Which of 9 crystals of space group I-42m has an effective electron mass of 0.13 mₑ, within 0.03 mₑ? The effective electron mass is calculated for one candidate at a time with GLLB-SC in GPAW 26.7.0. The crystal structures used here were relaxed beforehand with PBEsol.

Earlier calculations provide the band gap of every candidate. The table shows them.

| candidate | band gap (eV) |
|---|---|
| GaAl3N4 | 5.47 |
| Cd4TeSeS2 | 1.60 |
| HfSn3O8 | 3.79 |
| ZrHf3O8 | 7.64 |
| Hf3SnO8 | 6.39 |
| K3NbO8 | 5.40 |
| TiCu4S4 | 2.51 |
| ScAl2BiO6 | 4.91 |
| KAg2PS4 | 2.42 |

In crystals of space group I-42m, band gap and effective electron mass mostly rise together, according to earlier results. So a larger band gap points to a larger effective electron mass. This guides the choice.

GaAl3N4 goes first and gives 0.30 mₑ.

The value is too high. So the next pick is K3NbO8, whose band gap is smaller, at 5.40 eV. It gives 4.28 mₑ.

K3NbO8 moved the result the wrong way despite its band gap. The band gap does not decide everything. The search continues. Since the result is too high, the next candidate should have a smaller band gap. Cd4TeSeS2, at 1.60 eV, gives 0.12 mₑ.

Its value meets the target of 0.13 mₑ. This is the crystal that was looked for.